# Searching among crystals that contain tantalum for a set value of transverse speed of sound

We look for a crystal among 13 crystals that contain tantalum whose transverse speed of sound is 1.314 km/s, to within 0.090 km/s. Each candidate is calculated in turn, using PET-OMAD-S in UPET. The table below lists the mean atomic mass of each candidate, which is already known.

| candidate | structure | mean atomic mass (u) |
|---|---|---|
| Ta4W5 | P-3m1 | 183 |
| Ta3Al5 | Pmmm | 85 |
| Ta2SiGe | Immm | 116 |
| Ta3Nb3Al2 | R32 | 109 |
| TaW7 | Pm-3 | 183 |
| TaNbP2 | P4/mmm | 84 |
| Zr2HfTaN4 | P3m1 | 75 |
| Ta5Nb | P2/m | 166 |
| TiTa3C4 | Pm-3m | 80 |
| HfTaSi | Fmmm | 129 |
| Ta3NbSe6 | Pm | 111 |
| HfTa3B8 | P6/mmm | 67 |
| Ta3Nb | P2/m | 159 |

Among crystals that contain tantalum, a higher mean atomic mass mostly goes with a lower transverse speed of sound. The search uses this rule to choose the next candidate.

First, Ta3NbSe6 is calculated. The result is 2.187 km/s. The target is lower than this result. A candidate with a higher mean atomic mass is therefore chosen. Ta3Nb, at 159 u, gives 1.257 km/s. This is the crystal that was looked for. No further candidates need to be checked.